Progress report: biaxial strain in the (001) plane and the density of FeNiO2 (C2/m)

The aim of this search is the biaxial strain in the (001) plane that brings the density of FeNiO2 (C2/m) to 6.22 g/cm³ within 0.01 g/cm³. All runs use PBE in VASP 6.6.1. I can only run calculations at the following settings: -1.5, 0, +1.5 and +3 %.

At 0 % I get 6.36 g/cm³. The value so far was too high. Since stretching a crystal usually lowers its density, I moved to +1.5 %, on the side this points to, and obtained 6.29 g/cm³. A straight line through the last two runs reaches the target at about +3.0 %. The nearest available setting is +3 %, which gives 6.22 g/cm³. This is within the tolerance, so I stopped the search after three runs.